Finding the right defect formation energy among point defects in crystals that contain oxygen

We look for a crystal with a defect formation energy of 3.574 eV, within 0.400 eV, among 14 point defects in crystals that contain oxygen, calculating one candidate after another with PBEsol in VASP 6.6.1.

Previous calculations supply the outward shift of the neighbours of all the candidates, gathered in the table below.

| candidate | crystal structure | defect | mean outward shift of neighbours (Å) |
|---|---|---|---|
| In2CdSnO4 | Pmm2 | Sn-on-Cd antisite, cell of 32 atoms | -0.21 |
| CaMgZnO3 | P3m1 | O vacancy (next to 3 Mg and 1 Zn), cell of 23 atoms | -0.03 |
| HfTi2WO8 | Cmm2 | Ti vacancy (site 1 of 2), cell of 23 atoms | 0.16 |
| Mg3ZnO4 | Cmmm | Mg-on-Zn antisite, −1% biaxial strain in the (001) plane, cell of 32 atoms | -0.03 |
| BaPbO3 | Imma | O vacancy (4-fold site), cell of 29 atoms | 0.00 |
| AlGa3O6 | Cm | Ga vacancy (site 3 of 3), cell of 29 atoms | 0.09 |
| KSrNbPO6 | F-43m | Sr vacancy, cell of 39 atoms | 0.03 |
| MgZn4O5 | I-4 | Zn vacancy, cell of 29 atoms | 0.21 |
| YScNb2O8 | P2 | Y-on-Nb antisite (6-fold site), cell of 24 atoms | 0.25 |
| La2LuY3O9 | P3m1 | Y vacancy (site 3 of 3), cell of 44 atoms | 0.26 |
| ZnSiO3 | R32 | O vacancy (2-fold site), cell of 39 atoms | 0.13 |
| Cd2Sb2O7 | Fd-3m | O vacancy (4-fold site), cell of 43 atoms | 0.08 |
| Ta3NbO10 | P1 | O vacancy (site 8 of 10), cell of 27 atoms | 0.01 |
| Zn2SnO4 | spinel | Zn vacancy, cell of 27 atoms | 0.16 |

For point defects in crystals that contain oxygen, past results indicate that the outward shift of the neighbours and the defect formation energy tend to rise together. A larger outward shift of the neighbours therefore points to a higher defect formation energy, which informs the next choice.

The search opens with the Zn vacancy in Zn2SnO4, and the result is 5.649 eV. To bring the value down, the next choice has a smaller outward shift of the neighbours: the Ga vacancy in AlGa3O6, at 0.09 Å, giving 9.544 eV. Contrary to the rule of thumb, the Ga vacancy in AlGa3O6 takes us further from the target, a reminder that the outward shift of the neighbours is not the whole story. We carry on. Since the value is above the target, a crystal with a smaller outward shift of the neighbours comes next. The Mg-on-Zn antisite in Mg3ZnO4, whose outward shift of the neighbours is -0.03 Å, yields -2.880 eV. A straight line through the last two points suggests an outward shift of the neighbours near 0.03 Å. Of those left, the Sr vacancy in KSrNbPO6 (0.03 Å) comes closest, and yields 2.278 eV. Joining the last two results with a straight line gives an outward shift of the neighbours of about 0.05 Å for the target, and among the remaining crystals the O vacancy in Cd2Sb2O7 (0.08 Å) lies nearest. Its result is 3.364 eV. With that result, the search has found its crystal, after five runs.